### Finding a crystal with a given band gap among crystals that contain zinc

Let us find, among 9 crystals that contain zinc, one whose band gap is 5.54 eV within 0.07 eV. We calculate the candidates one by one with PBE0@PBE in GPAW 26.7.0. A relaxation with r2SCAN provided the crystal structures for these calculations.

To guide the choice, we use the mean atomic mass, which is known for all candidates:

| candidate | structure | mean atomic mass (u) |
|---|---|---|
| ZnCd2HgS4 | P3m1 | 77.38 |
| ZnTe | P6_3mc | 96.49 |
| MgZnCd2Te4 | Pm | 103.11 |
| Zn3Cd3Te4SeS | Pm | 96.23 |
| ZnS | P3m1 | 48.72 |
| Zn2CdO3 | Cm | 48.53 |
| ZnCdSe2 | Cm | 83.93 |
| ZnI2O6 | P2_1 | 46.13 |
| Zn2Cd9HgS12 | Cm | 71.99 |

Earlier results for crystals that contain zinc show that those with a higher mean atomic mass mostly have a smaller band gap. We use this to guide the choice. We start with Zn2CdO3, which gives 2.52 eV. This is too low, so a crystal with a lower mean atomic mass is chosen next: ZnI2O6, with a mean atomic mass of 46.13 u. It gives 5.49 eV. That matches the target of 5.54 eV, so the search ends with this crystal.